Among 13 sheets that contain antimony, we looked for a crystal whose band gap came to 0.77 eV, to within 0.05 eV, running PBE+D3(BJ) in GPAW for one candidate at a time. Here is the mean nearest-neighbour distance for each candidate, as known from earlier calculations.

| candidate | form | mean nearest-neighbour distance (Å) |
|---|---|---|
| AgSbP2Se6 | 2 layers | 2.3277 |
| NbSbC2 | parallel, Sb over Nb | 2.0953 |
| SbAsTeSe2 | single layer | 2.7685 |
| InSbSe3 | single layer | 2.7656 |
| InSbTeSe2 | single layer | 2.8439 |
| SbAsTe2Se | 2 layers | 2.8773 |
| BiSbTe2S | parallel, Te over Te | 2.9240 |
| InBi2SbS6 | 2 layers | 2.5667 |
| Bi2Sb4Te6Se3 | 2 layers | 2.9835 |
| SbPO4 | single layer | 1.6326 |
| Sb2Te2Se | parallel, Se over Sb | 2.9425 |
| In2BiSb | 2 layers | 3.0093 |
| SrSbSe3 | single layer | 2.6415 |

The choice was guided by earlier results for sheets that contain antimony, where those with a larger mean nearest-neighbour distance mostly had a smaller band gap. The search began with Bi2Sb4Te6Se3, at 0.43 eV. With the result below the target, we chose InSbTeSe2, which had a smaller mean nearest-neighbour distance at 2.8439 Å, and got 0.65 eV. We drew a straight line through the last two points, which hit the target at a mean nearest-neighbour distance of about 2.7678 Å. The closest remaining candidate was SbAsTeSe2 (2.7685 Å), and it came out at 0.81 eV. That result met the target, and we were done after three runs.